At what pressure does WMoO6 (Imma) reach a lattice parameter c of 7.97 Å, within 0.01 Å? I addressed this with a series of r2SCAN calculations in VASP. Calculations can be carried out only at the following settings: 0, 1.5, 3 and 4.5 GPa.

I started the search at 0 GPa, which gave 8.04 Å. It is known that pressure usually shortens the lattice parameters. As my value so far was too high, I moved to 1.5 GPa, where the calculation gave 7.97 Å. This is close enough to 7.97 Å to fall within the tolerance, so no further runs were needed.